### Matching a target volume per atom in Al2Cu (I4/mcm) by varying the pressure

This search looks for the pressure that brings the volume per atom of Al2Cu (I4/mcm) to 13.8 Å³, with a tolerance of 0.1 Å³, using PBEsol calculations run in VASP 6.6.1. The calculations are restricted to the following settings: 0, 3, 6 and 9 GPa.

A first calculation at 0 GPa gives a value of 14.5 Å³.

With the value too high, the choice of the next setting follows from the fact that pressure lowers the volume per atom. Accordingly, 6 GPa is tried next, and it yields 13.8 Å³. The search is therefore complete after two runs.